## Tuning the strain normal to the plane of Si2N2O (Cmc2_1) through the biaxial strain in the (001) plane

The target is a strain normal to the plane of 0.43 % for Si2N2O (Cmc2_1). A deviation of up to 0.06 % is acceptable. We change the biaxial strain in the (001) plane and calculate with PBE in GPAW 26.7.0. Only the following settings can be chosen for a run: -2.4, -1.2, +1.2 and +2.4 %.

Our starting point is +1.2 %. There the calculation gives -0.37 %. The current value is too low. Here the physics helps, since a crystal that is stretched in a plane usually gets thinner across it. The next setting is therefore -2.4 %. It gives 0.45 %. That is what we wanted. The target of 0.43 % is reached within the tolerance, and the search ends after two runs. If we interpolate between the runs, we can go one step further. Exactly 0.43 % would be reached near -2.31 %.